We determine at what pressure the density of Si (diamond) comes to 2.390 g/cm³ within a tolerance of 0.007 g/cm³. The calculations are carried out with PBE in VASP. Runs are available at 0, 1.5, 3, 4.5 and 6 GPa and at no other setting.

A first calculation at 0 GPa gives a value of 2.282 g/cm³. As the current result is too low and pressure raises the density, the search continues on the side this indicates, with 1.5 GPa. That run gives 2.319 g/cm³.

From a straight line through the last two points, the target should lie at about 4.4 GPa. The closest setting that can be used is 4.5 GPa, which yields 2.389 g/cm³. This lies within the tolerance around the target of 2.390 g/cm³, so the search ends here after three runs.